**Which thickness of a film with (11-20) faces brings AlP (wurtzite) to the wanted ionisation energy**

I searched for the thickness of a film with (11-20) faces at which the ionisation energy of AlP (wurtzite) is 6.037 eV, give or take 0.010 eV, using r2SCAN in GPAW. The crystal structures were relaxed with PBE before these calculations. Keep in mind that the calculations can only be done at 3.9, 7.8, 11.7 and 15.5 Å.

The run at 3.9 Å came first, with 6.224 eV.

After the first result came back too high at an end of the range, the search could only go one way. 11.7 Å was next in line and returned 6.043 eV.

That was close enough, so the search ended after two runs.